Aim: the thickness of a film with (001) faces that brings the density of states near the Fermi level of WSi2 (I4/mmm) to 0.529 states/eV per atom, within 0.030 states/eV per atom. Method: PBE in CP2K 2026.2. My calculations are restricted to the settings 3.9, 7.9, 11.8 and 15.7 Å, so I cannot evaluate any value in between.

I start at 7.9 Å. The result is 0.596 states/eV per atom.

This is too high. With only one run, I cannot tell which way to go, so I try 15.7 Å next. It gives 0.386 states/eV per atom.

Between 7.9 Å and 15.7 Å the target is crossed, so I choose 11.8 Å next. The result is 0.530 states/eV per atom.

This is within the tolerance, so I stop here.